The aim is to find the biaxial strain in the (100) plane at which the mean nearest-neighbour distance of ReMo3TeS7 (Cm) reaches 2.423 Å, within 0.001 Å, using PBE+D3(BJ) calculations in VASP 6.6.1. For now, the runs are limited to the settings 0, +0.75, +1.5 and +2.25 %.

The search begins at 0 %, which gives 2.420 Å. At present the value is too low. Physics tells us that stretching a crystal usually moves its atoms apart, so +0.75 % comes next. Its result is 2.423 Å. At +0.75 %, the result of 2.423 Å lies within the tolerance, so the search ends after two runs.